Screening crystals that contain aluminium for a given minimum direct gap

The task is to find, among 10 crystals that contain aluminium, one whose minimum direct gap is 0.75 eV to within 0.10 eV. Each candidate is calculated in turn with HSE06 in VASP. The crystal structures were relaxed beforehand with a different method, rev-vdW-DF2.

The table below lists the mean atomic mass of each candidate, which is already known.

| candidate | mean atomic mass (u) |
|---|---|
| AlInBN3 (P3m1) | 32.44 |
| AlB5N6 (Amm2) | 13.76 |
| Al2PCl (P3m1) | 30.10 |
| AlGe2SbS5 (P3m1) | 50.48 |
| AlGe2SbSe5 (P3m1) | 76.54 |
| Al3B5N8 (Pmm2) | 15.44 |
| AlGaB2N4 (Pmm2) | 21.79 |
| AlBN2 (Cmm2) | 16.45 |
| AlGe2SbTe5 (P3m1) | 103.56 |
| Al3InB2N6 (P3m1) | 25.12 |

Among crystals that contain aluminium, a higher mean atomic mass has mostly gone with a smaller minimum direct gap in earlier results. This tells us where to look first. We start with AlBN2. Its minimum direct gap is 3.63 eV. Since we are above the target, we move to a higher mean atomic mass. The candidate is AlGe2SbSe5 (76.54 u), and it gives 0.91 eV. Too high. We therefore choose AlGe2SbTe5, with a higher mean atomic mass of 103.56 u, and obtain 0.75 eV. This result agrees with 0.75 eV within the tolerance, and the search ends with this crystal after three runs.